For 8 crystals of two elements, the question is which one has a minimum direct gap of 7.3 eV within 0.1 eV. Runs use LDA with GPAW 26.7.0, one crystal at a time. Before these calculations, all structures had been relaxed with r2SCAN+D3(BJ). The candidates and their mean atomic masses, known in advance:

| candidate | structure | mean atomic mass (u) |
|---|---|---|
| As2O3 | Fd-3m | 39.57 |
| HgBr | I4/mmm | 140.25 |
| SeO2 | Aea2 | 36.99 |
| PF5 | P6_3/mmc | 20.99 |
| Sb2O3 | Fd-3m | 58.30 |
| InTe | R3m | 121.21 |
| Se3Cl2 | P2_1/c | 61.56 |
| CS2 | rutile | 25.38 |

In earlier results for crystals of two elements, those whose mean atomic mass is higher mostly have a smaller minimum direct gap. The selection follows this rule, restricted to crystals of two elements. Starting with InTe, the calculated minimum direct gap is 0.1 eV. The result falls short of the target. Next is PF5, whose mean atomic mass is lower at 20.99 u, and it gives 7.3 eV. The search stops here, since this crystal meets the target. Total: two runs.